Task: find the biaxial strain in the (0001) plane that brings the strain normal to the plane of B2AsP (P3m1) to 0.268 % (tolerance 0.050 %). Method: GFN1-xTB, program: tblite. Admissible settings: -2.4, -1.2, +1.2 and +2.4 %. No intermediate values can be computed.

The first run, at +2.4 %, gives −0.426 %.

With the value too low, the next setting is chosen on the side indicated by physics: a crystal that is stretched in a plane usually gets thinner across it. This gives −1.2 %, with the result 0.260 %. The deviation from the target 0.268 % is within the tolerance. The search ends here.